Adjusting the minimum direct gap of K2TaNbO6 (P4mm) by varying the biaxial strain in the (001) plane

For K2TaNbO6 (P4mm), the biaxial strain in the (001) plane is to be found at which the minimum direct gap comes to 2.500 eV ± 0.009 eV. Each setting is calculated with revPBE in GPAW. The geometries come from a prior relaxation with PBE, a method other than the one used for the properties. Within this protocol, a run can be made at each of -2, -1, 0, +1 and +2 %, and at no setting outside this list.

At -1 %, the starting point, the calculation gives 2.477 eV. The value lies below the target, and a single point does not tell the direction, so we try +1 % next and obtain 2.325 eV. Since the step led away from the target, the direction is reversed and -2 % is tried. It yields 2.522 eV. No available setting meets the target. The neighbouring settings -2 % and -1 % give results on either side of 2.500 eV, yet both fall outside the tolerance. Of the two, -2 % comes closest at 2.522 eV, and linear interpolation places the target at about -1.5 %.